This section describes a search among 15 films with (110) faces that contain carbon for a work function of 3.62 eV (tolerance 0.08 eV). Candidates were calculated sequentially with PBE in VASP.

The table below gives the mean nearest-neighbour distance of each candidate, taken from earlier calculations.

```
candidate      crystal structure                     film  mean nearest-neighbour distance (Å)
HfTaNbC3(110)               I4mm                    4.5 Å                                 2.18
TiVBC(110)                     –   8 Å, Ti at the surface                                 2.09
Ta2NbC3(110)                   –  10 Å, Nb at the surface                                 2.17
NbVC2(110)                P4/mmm                    4.4 Å                                 2.06
TiTaC2(110)               P4/mmm                    4.4 Å                                 2.15
Hf2TiC3(110)                   –  10 Å, Ti at the surface                                 2.18
Pd2BC2(110)               I4/mmm                    8.2 Å                                 1.71
ZrNbCN(110)               P4/mmm                    9.1 Å                                 2.19
SiSnC2(110)                I-42d                    5.0 Å                                 1.86
Hf3TiCN3(110)               P4mm                    4.5 Å                                 2.16
NbC(110)             zinc blende                    5.1 Å                                 2.04
VCrBC(110)                     –   8 Å, Cr at the surface                                 2.01
TaC(110)               rock salt                   11.1 Å                                 2.19
ZrHfC2(110)               P4/mmm                    4.7 Å                                 2.21
HfTiCN(110)               P4/mmm                    9.0 Å                                 2.15
```

The choice of the next candidate draws on earlier results for films with (110) faces that contain carbon, in which a larger mean nearest-neighbour distance was mostly accompanied by a smaller work function. The first calculation, for ZrHfC2(110), yields a work function of 3.02 eV. The result is under the target, so we moved to NbVC2(110), a crystal with a smaller mean nearest-neighbour distance (2.06 Å). Its value is 3.61 eV. This is the crystal sought, identified after two runs.